I want the share of Rb replaced by Cs at which RbBr (rock salt) has a transverse speed of sound of 1.31 km/s, to within 0.01 km/s. The runs are PBEsol calculations in VASP. My calculations are restricted to 0, 25, 50, 75 and 100 %, so the answer has to come from those runs.

Starting point: 0 %, giving 1.42 km/s. My first run was at one end of the range of settings, and its value came out too high. That leaves only settings on one side, so I ran 25 % next. It gives 1.37 km/s.

The linear estimate from the last two runs is about 55 %. Nearest setting available: 50 %. Result: 1.31 km/s. This is close enough to 1.31 km/s, and the search ends.